Tuning the mean nearest-neighbour distance of ScGa2InO6 (Cm) by biaxial strain in the (001) plane

At which biaxial strain in the (001) plane does the mean nearest-neighbour distance of ScGa2InO6 (Cm) come to 1.9530 Å, within 0.0006 Å? We answer this with MACE-MPA-0 calculations in MACE. Runs are available at 0, +1, +2 and +3 % and at no other setting.

At 0 %, the first calculation yields 1.9497 Å. The value so far is too low. Since stretching a crystal usually moves its atoms apart, the search moves to +2 %, which gives 1.9566 Å. Drawing a straight line through the last two results places the target near +1.0 %. We take +1 %, the nearest setting we can use, and obtain 1.9527 Å. With this the search reaches 1.9530 Å within the tolerance and stops.